# Finding a crystal with a set ionisation energy among films that contain sulfur

Goal: find among 13 films that contain sulfur a crystal whose ionisation energy is 5.3 eV, within 0.1 eV. Each candidate was calculated separately with PBE in GPAW 26.7.0.

The table below lists the mean nearest-neighbour distance of each candidate, taken from earlier calculations.

| candidate | crystal structure | film | mean nearest-neighbour distance (Å) |
|---|---|---|---|
| Zn3SO2(100) | Imm2 | 3.5 Å | 1.95 |
| MgSnPb4S6(110) | P2/m | 3.6 Å | 2.61 |
| Pb6SeS5(100) | C2/m | 19.2 Å | 2.87 |
| BaPbSeS(11-20) | R3m | 6.8 Å | 2.81 |
| Ti3S2O4(001) | – | 7 Å, S at the surface | 2.02 |
| Zn2SeS(10-10) | P6_3mc | 6.8 Å | 2.31 |
| ZnHgSeS(11-20) | R3m | 6.2 Å | 2.39 |
| BaZrS3(001) | Pnma | 3.5 Å | 2.58 |
| Ge4SnTe4S(010) | Cm | 8.4 Å | 2.71 |
| CsGaS2(001) | C2/c | 13.8 Å | 2.62 |
| PbS(10-10) | P6_3mc | 14.2 Å | 2.81 |
| Cd2SeS(11-20) | R3m | 8.6 Å | 2.54 |
| CuAgS(010) | Cmcm | 3.4 Å | 2.23 |

For films that contain sulfur, earlier results indicated that the ionisation energy is mostly lower where the mean nearest-neighbour distance is larger. The choice was guided by this. The first candidate was Zn3SO2(100), and its ionisation energy came out as 6.2 eV. Since the result was too high, we chose CuAgS(010), with a larger mean nearest-neighbour distance (2.23 Å). Its result was 5.2 eV. It was within the tolerance, so this crystal was the one sought and the search stopped.